For FeNi (P4/mmm), the mean nearest-neighbour distance depends on the shear strain between [110] and [001]. Runs with r2SCAN in VASP 6.6.1 find the shear strain between [110] and [001] that gives 2.46 Å, within 0.01 Å. The available settings are 0, +1.8, +3.6 and +5.4 %. No other setting can be run.

At 0 %, the first run gives 2.51 Å. Run 1 was at an end of the available range. The value was too high. The search continues on the one remaining side. Setting +3.6 % gives 2.46 Å. The result is close enough to the target. No further run is needed.